Among 13 crystals of the Cu3Au type, the aim was an elastic constant C11 of 215.84 GPa to within 5.00 GPa. Each candidate was calculated in turn with EAM in LAMMPS. Earlier calculations had given the volume per atom for every candidate, as listed below.

```
candidate	volume per atom (Å³)
NiAg3	15.856
CoAu3	15.494
CoPd3	13.961
Au3Pb	20.066
Cu3Pt	11.799
MgZr3	22.517
Al3Cu	15.563
Ag3Pt	15.931
NiAu3	15.591
FePd3	14.033
CuAg3	15.802
CoPt3	13.949
NiCu3	11.609
```

Earlier results for crystals of the Cu3Au type showed that those with a larger volume per atom mostly had a lower elastic constant C11, and this guided the choice.

The first candidate was MgZr3, with an elastic constant C11 of 128.10 GPa. To bring the value up, we picked Ag3Pt, with a smaller volume per atom of 15.931 Å³, and obtained 174.94 GPa. This was too low, so the next candidate had a smaller volume per atom: FePd3, at 14.033 Å³. It gave 242.15 GPa. A linear estimate from the last two results gave a volume per atom of about 14.776 Å³. The closest remaining candidate was CoAu3 (15.494 Å³), which gave 212.38 GPa. This was the crystal the search had been looking for, found after four runs.